Which of 11 crystals that contain molybdenum has a density of 9.90 g/cm³, within 0.30 g/cm³? The density is calculated for one candidate at a time with PBEsol in VASP.

The following table gives the known mean atomic mass of each candidate.

| candidate | mean atomic mass (u) |
|---|---|
| Nb2MoSi6 (C222) | 50.0 |
| CoMo (WC type) | 77.4 |
| MgCdMo2O8 (P2) | 38.1 |
| TaMo3 (P4/mmm) | 117.2 |
| WMo2N3 (Cm) | 69.6 |
| Mo2AsC (Pmm2) | 69.7 |
| CoPtMo6 (Pm-3) | 103.7 |
| TaMoO4 (I4_1md) | 56.8 |
| NbAlMoC (P-6m2) | 57.0 |
| NaMoO3 (cubic perovskite) | 33.4 |
| HfVMoC2 (R3m) | 69.9 |

In earlier results for crystals that contain molybdenum, the mean atomic mass and the density mostly rise together, so a higher mean atomic mass points to a higher density. This rule informs the choice.

The first candidate is Mo2AsC. Its density comes out as 8.87 g/cm³.

Too low a result points to a crystal with a higher mean atomic mass. The choice is CoMo, with 77.4 u. It yields 10.08 g/cm³.

The result for CoMo, 10.08 g/cm³, meets the target. In total, two runs were needed.